# Tuning the volume per atom of In6SbAs2P3 (P-4m2) by strain along [110] under uniaxial stress

This section determines the strain along [110] under uniaxial stress for which the volume per atom of In6SbAs2P3 (P-4m2) is 27.58 Å³ within 0.01 Å³. All runs use PBEsol in VASP. Runs are available at -3.6, -2.4, -1.2 and 0 % and at no intermediate or further settings.

A first run at 0 % results in 27.77 Å³. The result so far is too high. Since stretching a crystal usually gives it more volume, the next run used -2.4 %, which gave 27.59 Å³. This meets the target within the tolerance. The search stops here, with two runs made in total.